With PBEsol in VASP, 10 crystals of space group P3m1 that contain gold are calculated one at a time until a Debye temperature within 3.00 K of 239.81 K is found.

The candidates and their mean nearest-neighbour distance, as obtained in earlier calculations, are set out below.

| candidate | mean nearest-neighbour distance (Å) |
|---|---|
| In2Cu2Au | 2.59 |
| InNi2AuBi | 2.62 |
| In2NiCu2Au | 2.62 |
| InAuPd2 | 2.75 |
| InCu2Au | 2.60 |
| AuPdSnSb | 2.75 |
| InAg2Au | 2.88 |
| InAuPdSb | 2.75 |
| In2Ni2Au | 2.56 |
| In2AuPd2 | 2.67 |

Among crystals of space group P3m1 that contain gold, earlier calculations indicate that a larger mean nearest-neighbour distance usually goes with a lower Debye temperature, and the search is guided accordingly.

The search starts with InCu2Au, which gives 197.51 K. Below target. Next: In2Ni2Au, smaller mean nearest-neighbour distance (2.56 Å). Result: 261.75 K. Joining the two latest results by a straight line places the target near a mean nearest-neighbour distance of 2.57 Å. In2Cu2Au, with 2.59 Å, is the nearest remaining candidate and yields 241.88 K. The result matches the target of 239.81 K, so this crystal is the one looked for, found after three runs.